For Co3Pd (C2/m), which biaxial strain in the (001) plane brings the density to 9.57 g/cm³? We accept a result within 0.02 g/cm³. Calculations are done with MEAM, using LAMMPS. Only -1.5, -0.75, 0, +0.75 and +1.5 % can be used as settings.

We start at 0 %. The result is 9.62 g/cm³.
The value so far is too high. Since stretching a crystal usually lowers its density, the next setting is +1.5 %. It gives 9.45 g/cm³.
From the last two runs, a linear estimate gives about +0.44 %. The closest setting we can use is +0.75 %. This gives 9.54 g/cm³.
The neighbours 0 % and +0.75 % enclose the target of 9.57 g/cm³. Still, neither result is within the tolerance. The best available setting is +0.75 %, with 9.54 g/cm³. A linear estimate places the target at roughly +0.47 %.

Below are all the runs from above. They appear in the order in which they were made.

```
strain (%),density (g/cm³)
0,9.62
1.5,9.45
0.75,9.54
```